This entry finds the share of Sn replaced by Si at which the lattice parameter c of ZnSnP2 (I-42d) reaches 11.0053 Å, within 0.0400 Å. Calculations with HSE06 in VASP 6.6.1 supply each value. Runs are possible at 0, 25, 50, 75 and 100 % only.

The initial setting is 50 %, and the result is 10.9023 Å.

This is below the target. One run does not show which way to move, so a second run follows at 25 %. It gives 11.1226 Å.

The search ends without a match. The results for 25 % and 50 %, two adjacent settings, enclose 11.0053 Å but both miss the tolerance. Of the two, 50 % comes closest with 10.9023 Å. Interpolating linearly between them gives an estimate of about 38 %.